Target: an electronic permittivity of 2.36 for RbF (rock salt), within 0.01. The share of Rb replaced by Cs is varied, and each run is calculated with PBEsol in the unnamed code. Results can be obtained for 0, 25, 50, 75 and 100 %, but not for intermediate or other settings.

The run at 50 % comes first and gives 2.29. The result falls short of the target, but one run cannot show the direction. A second run, at 100 %, yields 2.42. A straight line through the two latest results meets the target near 77 %, so 75 % is run next. It gives 2.36. With the target of 2.36 met within tolerance, no further run is needed. The search took three runs.